Problem: find the pressure for which the minimum direct gap of Sr2TaBiO6 (Pmm2) equals 2.22 eV within a tolerance of 0.01 eV. Calculations use PBEsol in the unnamed plane-wave code. Consider only 0, 2, 4 and 6 GPa, since runs at any other setting are not possible here.

The first run, at 0 GPa, gives 2.12 eV. At the outermost setting the value is too low. The remaining candidates all lie on one side, and the next is 4 GPa. This run gives 2.20 eV. The change was in the right direction but insufficient. Continuing to 6 GPa gives 2.22 eV. The tolerance is satisfied, and the search is complete.